Which of 15 crystals of four elements has a band gap of 0.52 eV, to within 0.06 eV? The band gap is calculated with optB88-vdW in Quantum ESPRESSO 7.5, one candidate at a time. Geometries come from an earlier relaxation with r2SCAN. Known in advance for every candidate is its mean atomic mass, given here.

| candidate | structure | mean atomic mass (u) |
|---|---|---|
| Zr2HfTiO8 | P-1 | 45 |
| Cu2HgSnSe4 | I-42m | 95 |
| ZrHfTi2Si8 | Pm | 49 |
| Cd3TeSeS | Imm2 | 96 |
| AlGa3TlP5 | R3m | 60 |
| Y6ScAlN8 | R-3m | 45 |
| Mg3Zn3Cd2O8 | Cm | 39 |
| Hf2TaNbSi4 | Pmmm | 93 |
| AlGa2InSb4 | P-42m | 96 |
| Y6ScInN8 | R-3m | 50 |
| Ta2Nb2CN3 | I4/mmm | 75 |
| TaNb2AsO10 | Pm | 43 |
| Li6SbPTe8 | Amm2 | 76 |
| Rb6SbPTe8 | Amm2 | 105 |
| Al4GaAsP4 | R3m | 38 |

Earlier results for crystals of four elements show that those with a higher mean atomic mass mostly have a smaller band gap. This guides the choice here, though the rule is drawn from crystals of four elements only.

First candidate: Li6SbPTe8. It gives 0.00 eV. Since the value is too low, AlGa3TlP5 is chosen for its lower mean atomic mass of 60 u. Its result is 0.50 eV. This is the crystal in question, and the search ends.